Among 13 films that contain aluminium, the search looks for an electron affinity of 4.01 eV, within 0.10 eV. Each candidate is calculated in turn with HSE06@PBE in GPAW 26.7.0. Before these calculations, each structure was relaxed with LDA. Candidates and their band gap, known from earlier calculations:

```
candidate,crystal structure,film,band gap (eV)
Al2In2As3P(010),Cm,10.2 Å,1.45
AlGa2Sb3(11-20),P3m1,8.6 Å,1.13
Al2Ga2In2As5P(11-20),–,"8 Å, P at the surface",1.74
AlN(110),zinc blende,4.6 Å,2.90
Al2Ga3N5(110),–,"8 Å, Al at the surface",2.94
Al2O3(0001),–,"9 Å, Al at the surface",6.38
AlGaInN3(001),P2_1,9.8 Å,2.91
Al2GaP3(11-20),P3m1,5.8 Å,1.15
GaAlSb2(11-20),R3m,8.6 Å,1.14
AlGaO3(001),C2/m,22.0 Å,3.49
Al3InO6(0001),–,"9 Å, In at the surface",3.52
Al3AsP2(100),Imm2,3.9 Å,3.00
AlIn2As2P(010),Cm,6.2 Å,1.07
```

Guide for films that contain aluminium, from earlier results: a larger band gap mostly comes with a smaller electron affinity. The search starts with Al2GaP3(11-20), which gives 4.91 eV. That is too high, so a crystal with a larger band gap is next: AlN(110), at 2.90 eV. It gives 3.14 eV. On a straight line through the last two points, the target lies near a band gap of 2.04 eV. Al2Ga2In2As5P(11-20) (1.74 eV) is nearest and yields 3.81 eV. A straight line through the last two results puts the target at a band gap of about 1.39 eV. Of those left, Al2In2As3P(010) comes nearest (1.45 eV) and gives 4.05 eV. This is the crystal that was sought, and the search ends.